## LuBi (rock salt): mean nearest-neighbour distance against strain along [001] under uniaxial stress

We look for the strain along [001] under uniaxial stress that brings the mean nearest-neighbour distance of LuBi (rock salt) to 3.035 Å. A deviation of 0.002 Å is allowed. The method is PBEsol, in VASP 6.6.1. We can run the calculation at -1.5, -1, -0.5 and 0 % only.

Start at -1.5 %. The result is 3.020 Å. So far the value is too low. Since stretching a crystal usually moves its atoms apart, we move to -1 %. The result is 3.036 Å. The value lies within the tolerance, so we stop.